The strain along [111] under uniaxial stress at which InN (zinc blende) reaches a given volume per atom

To find the strain along [111] under uniaxial stress at which InN (zinc blende) has a volume per atom of 16.28 Å³ (within 0.02 Å³), calculations were run with PET-OMat-S using UPET 0.3.1. The data set contains runs for -2, -1, 0, +1 and +2 %, and for no other settings.

The first run, at 0 %, gives 16.11 Å³.
At this point the value is too low. The search continues on the side given by the fact that stretching a crystal usually gives it more volume, which leads to +1 % and a result of 16.19 Å³.
A linear estimate from the last two runs gives about +2.1 %. The next run is therefore at +2 %, the nearest available setting, and the result is 16.28 Å³.
That lies close enough to the target of 16.28 Å³, so no further runs are needed.